For SiGe (wurtzite) I wanted the thickness of a hydrogen-capped film with (11-20) faces at which the electron affinity reaches 2.92 eV, within 0.04 eV. I searched for it with PBEsol calculations in GPAW with local orbitals. All structures come from an earlier relaxation with r2SCAN, and I used them as they were. Runs can be done at 3.9, 5.9, 7.8 and 9.8 Å and at no other setting.

My first run was at 9.8 Å. It gave 3.08 eV. The first run, made at the limit of the available settings, produced a value that was too high. All remaining candidates therefore lay on one side of it, and of these I took 5.9 Å, which gave 2.71 eV.

Since the target falls between the runs at 5.9 Å and 9.8 Å, I chose 7.8 Å, between the two. It gave 2.91 eV. Since this lies within the tolerance, no further runs were needed. The search took three runs in total.